We look for the share of Cu replaced by Ag at which ScHfCu2 (P4/mmm) has a density of states near the Fermi level of 0.99 states/eV per atom, within 0.01 states/eV per atom, using PBEsol calculations in VASP 6.6.1. Calculations are available only at the following settings: 0, 25, 75 and 100 %.

The first run, at 100 %, gives 1.08 states/eV per atom. Starting at an extreme setting gave a value above the target. The remaining candidates therefore all lie on one side, and 75 % is tried next. The result is 1.05 states/eV per atom. From the last two runs, a linear estimate gives about 25 %. The closest available setting, 25 %, yields 1.01 states/eV per atom. Continuing in the same direction, the run at 0 % yields 0.99 states/eV per atom. Here the result meets the tolerance, and the search ends.

The runs described above are gathered here, with the earliest first.

```
share replaced (%)  DOS within 0.4 eV of the Fermi level (states/eV per atom)
100                                                                      1.08
75                                                                       1.05
25                                                                       1.01
0                                                                        0.99
```